Which biaxial strain in the (100) plane yields the wanted volume per atom in WMoSe2S2 (Cm)

Which biaxial strain in the (100) plane gives WMoSe2S2 (Cm) a volume per atom of 18.376 Å³? A deviation of up to 0.040 Å³ is accepted. The volume per atom is calculated with PBE+D3(BJ) in VASP 6.6.1. Only -1.5, -0.75, 0, +0.75 and +1.5 % are open to calculation.

At +1.5 %, the result is 18.962 Å³.

So far the result is too high. We know that stretching a crystal usually gives it more volume. That points to 0 %, which gives 18.566 Å³.

A straight line through the last two runs reaches the target near -0.72 %. The nearest available setting is -0.75 %, which gives 18.368 Å³.

This meets the target, 18.376 Å³, within the tolerance. The search took three runs.

Here are all the runs, in the order they were done.

| strain (%) | volume per atom (Å³) |
|---|---|
| 1.5 | 18.962 |
| 0 | 18.566 |
| -0.75 | 18.368 |